The task is to find the strain along [001] under uniaxial stress at which the band gap of ZnGeO3 (C2/c) reaches 2.195 eV, within 0.006 eV. We answer this with PBE calculations in VASP. The available settings are 0, +1.2, +2.4 and +3.6 %. Calculations at any other setting cannot be requested.

A first run at 0 % yields 2.076 eV. The first run used the setting at one end of the available range, and its result was too low. That leaves only the settings on one side, so the workflow moves on to +1.2 %, which gives 2.084 eV. The result moved toward the target without reaching it, so the next run goes further, to +3.6 %, and gives 2.197 eV. That is close enough to 2.195 eV to fall within the tolerance, and the search stops after three runs. Exactly 2.195 eV would correspond to about +3.56 %, interpolated between the runs.

The following table gives each run from the steps above, in the order in which they were made.

\begin{tabular}{lr}
\hline
strain (\%) & band gap (eV) \\
\hline
0 & 2.076 \\
1.2 & 2.084 \\
3.6 & 2.197 \\
\hline
\end{tabular}